Among 12 crystals of four elements, a crystal is sought whose formation energy is -0.51 eV/atom, to within 0.10 eV/atom. For this purpose the formation energy is calculated candidate by candidate with r2SCAN using the unnamed code. Values of the volume per atom are available from earlier calculations for all candidates and are summarised in the following table.

```
candidate    structure  volume per atom (Å³)
Sr2ScBiO6          R-3                 13.84
CaAl4As4Se         R3m                 24.77
Ga2InAg3S6        C2/m                 21.57
Cu2SiSnP4          I-4                 19.31
Zr3Hf4IrSi8         Pm                 16.75
HfSiSn2O8         Cmmm                 11.04
Sr2ZrTiO6        Fm-3m                 13.03
Zn3Si2GeP6          C2                 19.19
ZrNbSiN            R3m                 14.76
Ge4SnTe2S3        I4mm                 25.52
Zn2GaIn3O8        R-3m                 12.11
Zr3TiAl3Ga          Pm                 18.31
```

The selection makes use of the observation, from earlier results for crystals of four elements, that a larger volume per atom is mostly accompanied by a higher formation energy.

1. As the first candidate, Cu2SiSnP4 is taken. Its formation energy comes out as -0.11 eV/atom.
2. Since the value exceeds the target, a candidate with a smaller volume per atom is chosen, namely Zr3TiAl3Ga (18.31 Å³). The calculation yields -0.48 eV/atom.

With this, the crystal that was sought has been found.